Calculations with MACE-MPA-0 in MACE are used to find the biaxial strain in the (0001) plane at which the volume per atom of ZnCu2SnO4 (P-3m1) matches 13.27 Å³, with a tolerance of 0.02 Å³. Runs were possible at -2.4, -1.6, -0.8 and 0 % only, and the discussion below is confined to these settings.

Beginning at 0 %, the first run returns 13.71 Å³.

At −1.6 %, the calculation gives 13.41 Å³. This setting was selected because the preceding value was too high and because stretching a crystal usually gives it more volume.

From the last two runs, a linear estimate gives about −2.35 %. Of the available settings, −2.4 % lies closest, and it yields 13.26 Å³.

As this value is within the tolerance of the target, the search is concluded, having required three runs in total.